## Which strain along [001] under uniaxial stress gives Ta2O5 (Cm) the wanted band gap

Aim: find the strain along [001] under uniaxial stress at which Ta2O5 (Cm) has a band gap of 3.017 eV, within 0.005 eV. Calculations with PBE in GPAW. Only the following settings are open for runs: 0, +1.5, +3 and +4.5 %.

Starting at 0 %, the result is 3.053 eV. The starting setting was the end of the available range, and its value was too high. The search can move in one direction only. Next: +1.5 %, giving 3.018 eV. The target was 3.017 eV, and this result is within tolerance. Done.